Dependence of the minimum direct gap of BeCdNCl (P3m1) on the pressure

This section describes how I searched for the pressure at which the minimum direct gap of BeCdNCl (P3m1) equals 1.601 eV within 0.010 eV, with calculations at the HSE06@PBE level in GPAW. All calculations used structures that had previously been relaxed with PBEsol. Only 0, 5, 10 and 20 GPa can be used as settings.

At 0 GPa, the first calculation yields 1.512 eV. The value from the first run, taken at an end of the range, was too low. The settings left to try all lie on the same side of it. Of these, 10 GPa is next, with a result of 1.635 eV. A straight line through the last two runs reaches the target at about 7.2 GPa. The nearest available setting is 5 GPa, which gives 1.571 eV. Between the neighbouring settings 5 GPa and 10 GPa the result crosses the target of 1.601 eV, but neither run falls within the tolerance. Of the two, 5 GPa is closer, at 1.571 eV. Interpolating linearly, I estimate that the target would be reached at about 7.3 GPa.